For SiGe2Sn (Pmm2), the question is which pressure yields a density of 4.932 g/cm³, within 0.010 g/cm³. The answer is sought through GFN1-xTB calculations performed with tblite. Only the settings 0, 1, 2, 3 and 4 GPa are accessible to the calculations.

The first run, at 0 GPa, gives 4.747 g/cm³. At this stage the result is too low. It is known that pressure raises the density. The search therefore moves to 2 GPa, where the value is 4.877 g/cm³. From the last two runs, a linear estimate puts the target at approximately 2.8 GPa. The nearest setting that can be used is 3 GPa, which gives 4.937 g/cm³. The target is thereby reached within the tolerance, which ends the search after a total of three runs.